# Mean nearest-neighbour distance as a selection criterion for crystals that contain oxygen

This section describes a search among 13 crystals that contain oxygen for one whose mean nearest-neighbour distance equals 2.030 Å, within 0.020 Å. Each candidate is calculated individually with r2SCAN in VASP.

The mean atomic mass is already known for each candidate and is listed in the following table.

| candidate | structure | mean atomic mass (u) |
|---|---|---|
| ZrHf2Pb3O9 | Cmmm | 80.92 |
| LaLu3Y2O9 | Cm | 65.71 |
| HfZn2SiO6 | P2_1/c | 43.33 |
| TaAlO4 | I-4m2 | 45.32 |
| Hf2N2O | P2_1/m | 80.20 |
| LiInSi2O6 | C2/c | 27.39 |
| La2MgTiO6 | P4/mmm | 44.60 |
| Cu3Si4O12 | Im-3 | 26.05 |
| Al2O3 | R3m | 20.39 |
| RuBiO3 | R3m | 71.61 |
| SrCaPt2O6 | P-6m2 | 61.39 |
| HfTi2SnO8 | P2 | 43.41 |
| BaWO4 | Cmcm | 64.19 |

Previous calculations on crystals that contain oxygen show a tendency for the mean nearest-neighbour distance to be larger when the mean atomic mass is higher. This tendency informs the choice of the next candidate.

The first calculation is carried out for LiInSi2O6 and yields a mean nearest-neighbour distance of 1.705 Å. Being below the target, this result points to a crystal with a higher mean atomic mass. RuBiO3, whose mean atomic mass is 71.61 u, gives 2.054 Å. A linear estimate from the two most recent results puts the target near a mean atomic mass of 68.57 u. The nearest remaining candidate is LaLu3Y2O9 (65.71 u), which yields 2.232 Å. The result for LaLu3Y2O9 moved away from the target, contrary to the rule of thumb, which shows that the mean atomic mass is not the only factor. The search continues. Since the result exceeds the target, the next candidate should have a lower mean atomic mass. HfZn2SiO6, at 43.33 u, is selected and yields 1.867 Å. The value lies below the target. The search therefore moves to BaWO4, whose mean atomic mass of 64.19 u is higher, and obtains 2.018 Å. This is the crystal that was sought, and the search concludes here.